For Co2NiRuSi8 (C2/m), the biaxial strain in the (010) plane is sought at which the in-plane stress equals 1.04 GPa within a tolerance of 0.20 GPa. The calculations are done with revPBE in SIESTA 5.4.2. Only the settings -1, -0.5, +0.5 and +1 % are available for the runs.

A first run is made at +1 %. It gives 1.96 GPa. The result so far is too high, and since more stretching needs more tensile stress, the setting −0.5 % is the appropriate next step. It gives −1.14 GPa.

The straight line through the two most recent results meets the target at roughly +0.55 %. At +0.5 %, the nearest setting available, the result is 1.05 GPa. This result is acceptable within the tolerance, which ends the search.